# Selecting one of the crystals of space group Amm2 by mean nearest-neighbour distance

The aim was to find, among 9 crystals of space group Amm2, one whose mean nearest-neighbour distance is 2.0896 Å to within 0.0200 Å. I used PBEsol in VASP and calculated one candidate at a time. For all candidates, the mean atomic mass was known beforehand. It is listed here.

| candidate | mean atomic mass (u) |
|---|---|
| Y2Mg3Cd5 | 81.28 |
| Ga4AsP3 | 55.84 |
| TiMoH | 48.27 |
| CaTaNb2O6 | 50.28 |
| Hf2Ru3MoSi3 | 93.38 |
| ZnCd2HgS4 | 77.38 |
| NiPd5Si3 | 75.01 |
| Zn3CdS2O2 | 50.58 |
| Fe9NiPdPt | 71.90 |

Among crystals of space group Amm2, earlier results show that those with a higher mean atomic mass mostly have a larger mean nearest-neighbour distance. I used this to guide the choice.

The first candidate is ZnCd2HgS4, and its mean nearest-neighbour distance comes out as 2.4296 Å. Too high, so I looked for a lower mean atomic mass and took Ga4AsP3 (55.84 u). The result is 2.3639 Å. That is too high, so I turned next to a crystal with a lower mean atomic mass: TiMoH, whose mean atomic mass is 48.27 u. It gives 1.9148 Å. A straight line through the last two results puts the target at a mean atomic mass of about 51.22 u. Of the remaining candidates, Zn3CdS2O2 comes closest (50.58 u), and it gives 2.0846 Å. This crystal meets the target of 2.0896 Å, and I ended the search here.